Finding a crystal with a given elastic constant C33 among crystals that contain tellurium

Which of 12 crystals that contain tellurium has an elastic constant C33 of 70.0 GPa, within 2.0 GPa? We calculate the elastic constant C33 with PET-OMat-S in UPET, one candidate at a time.

We start from the mean nearest-neighbour distance of each candidate, which earlier calculations provide. The values are collected below.

| candidate | mean nearest-neighbour distance (Å) |
|---|---|
| Sc3Te3N (P-62m) | 2.442 |
| Cd3HgTe3S (P3m1) | 2.757 |
| NaAl2AgTe4 (I-4) | 2.724 |
| Tl2Te5 (I4/m) | 2.964 |
| Li2GaPTe (P4/mmm) | 2.567 |
| Mg2Zn4Te3S3 (P3m1) | 2.462 |
| Zn2Cd3TeS4 (I-4m2) | 2.497 |
| Cr2TeSe (P-3m1) | 2.758 |
| Al2TeS (R-3m) | 2.724 |
| KLaTeS (R3m) | 3.124 |
| Mg8Te3SeS4 (P3m1) | 2.537 |
| InTlTe2 (I4/mcm) | 3.059 |

Earlier results for crystals that contain tellurium show that those with a larger mean nearest-neighbour distance mostly have a lower elastic constant C33. We use this to guide the choice. We start with KLaTeS. Its elastic constant C33 is 43.3 GPa. Too low. Next is Cd3HgTe3S, whose mean nearest-neighbour distance is smaller, at 2.757 Å. Its result is 63.3 GPa. The last two results, joined by a straight line, point to a mean nearest-neighbour distance of about 2.634 Å. Among those left, Li2GaPTe is closest at 2.567 Å. It gives 59.0 GPa. With Li2GaPTe, the result moved the wrong way. The rule of thumb does not always hold, so other things besides the mean nearest-neighbour distance matter. The search continues. Since we are below the target, we move to a smaller mean nearest-neighbour distance and try Sc3Te3N, with a mean nearest-neighbour distance of 2.442 Å. This gives 110.0 GPa. Drawing a straight line through the last two points, we expect the target at a mean nearest-neighbour distance of about 2.540 Å. We pick Mg8Te3SeS4, whose mean nearest-neighbour distance of 2.537 Å is nearest, and get 64.8 GPa. A straight line through the last two results puts the target at a mean nearest-neighbour distance of about 2.526 Å. Of the remaining candidates, Zn2Cd3TeS4 (2.497 Å) comes nearest, and it gives 70.3 GPa. That meets the target of 70.0 GPa within the tolerance, so this is the crystal we wanted.